**Step by step: reaching a chosen uniaxial stress in Si5Ge3SnC3 (P3m1) by changing the strain along [0001] under uniaxial stress**

At which strain along [0001] under uniaxial stress does the uniaxial stress of Si5Ge3SnC3 (P3m1) reach 1.066 GPa, within 0.200 GPa? We answer this with calculations using PET-MAD-S 1.6 in UPET 0.3.1. Runs are available at -1, -0.5, +0.5 and +1 % and at no other settings.

Our starting point is +1 %, which gives 2.321 GPa. A value that is too high can be corrected with some basic physics: more stretching needs more tensile stress. So we move to -0.5 %. This gives -1.225 GPa.

A straight line through the last two runs reaches the target at about +0.47 %. The nearest available setting is +0.5 %, which gives 1.173 GPa. This result is close enough to the target, so the search stops after three runs.

The runs described so far are summarised below, in the order in which they were done.

```
strain (%)  uniaxial stress (GPa)
1                           2.321
-0.5                       -1.225
0.5                         1.173
```